We want the density of TaC (rock salt) to be 14.49 g/cm³, give or take 0.01 g/cm³. The setting we change is the strain along [111] under uniaxial stress. Each run is a PET-MAD-S 1.6 calculation in UPET 0.3.1. Only a fixed set of settings can be run: -2, -1, 0, +1 and +2 %.

We start at 0 %. The result is 14.44 g/cm³. The last value was too low. Since stretching a crystal usually lowers its density, the right move is toward −2 %. The result there is 14.53 g/cm³. The linear estimate from the last two runs is about −1.1 %. The nearest setting is −1 %. There we get 14.49 g/cm³. Good, that is within the tolerance. No more runs are needed.

Below is a list of every run just described, kept in the order they were carried out.

```
strain (%)  density (g/cm³)
0                     14.44
−2                    14.53
−1                    14.49
```